# Selection among crystals that contain niobium of a crystal with a prescribed formation energy

It is asked which of 12 crystals that contain niobium has a formation energy of -2.64 eV/atom, within 0.09 eV/atom. The formation energy is calculated with LDA in SIESTA 5.4.2 for one candidate at a time.

The mean nearest-neighbour distance of each candidate is known from earlier calculations and is listed in the table below.

| candidate | structure | mean nearest-neighbour distance (Å) |
|---|---|---|
| Ba2TiNbO6 | P4/mmm | 2.152 |
| Ta2NbWO6 | Cm | 2.043 |
| NbBi2SbI2 | P-6m2 | 3.060 |
| NbBiSe4 | P-6m2 | 2.755 |
| Nb2W2TeSe4S3 | Cm | 2.476 |
| Nb2MoCN2 | P-6m2 | 2.179 |
| TaNbP2 | Pc | 2.499 |
| Ta3NbS10 | Pm | 2.329 |
| Ta3NbV2N6 | P3 | 2.010 |
| NbVC | P2/m | 2.050 |
| TaNbSe5 | P2/m | 2.466 |
| Nb3WTe8 | Imm2 | 2.757 |

For crystals that contain niobium, a larger mean nearest-neighbour distance has mostly been found to go with a higher formation energy in earlier results, and the choice of the next candidate is guided accordingly.

As the first candidate, Nb3WTe8 is taken. Its formation energy comes out as -0.31 eV/atom. To lower the result, a crystal with a smaller mean nearest-neighbour distance is required, and Ta2NbWO6, with 2.043 Å, is selected. It gives -2.62 eV/atom. The result lies within the tolerance of the target, so this is the crystal that was looked for, and the search is concluded after two runs.